Search over 12 crystals that contain lutetium for a minimum direct gap of 1.8 eV, within 0.1 eV. One PBEsol calculation per candidate, run in FLEUR. The calculations used structures previously relaxed with PBE.

Already available for all candidates is the mean atomic mass:

```
candidate   structure  mean atomic mass (u)
LiLuO2           R-3m                  53.5
KLuS2            R-3m                  69.5
LuTaPb2O6          R3                  86.6
LaLuO3         P2_1/m                  72.4
LuScAl2O6       I-42m                  37.0
Cs2LiLuCl6      Fm-3m                  66.0
La2LuAl3O9       Cmmm                  45.2
LuTaO4          P-4m2                  70.0
LuGaIn2O6       P-6m2                  57.0
LaLu2BiO6       P-3m1                  79.4
LaLuSe3        P2_1/m                 110.2
LuTlO2           R-3m                 102.8
```

For crystals that contain lutetium, earlier results link mean atomic mass and minimum direct gap: where the mean atomic mass is higher, the minimum direct gap is mostly smaller. This sets the order of the search.

Starting with LaLuO3: 4.0 eV.

Above target. Next is LaLuSe3, with a higher mean atomic mass of 110.2 u: 1.4 eV.

A straight line through the last two results puts the target at a mean atomic mass of about 104.4 u. Nearest remaining: LuTlO2 (102.8 u), which gives 1.4 eV.

The result is too low. Moving to a lower mean atomic mass, LuTaPb2O6 at 86.6 u gives 1.7 eV.

This crystal meets the target within the tolerance. The search stops here.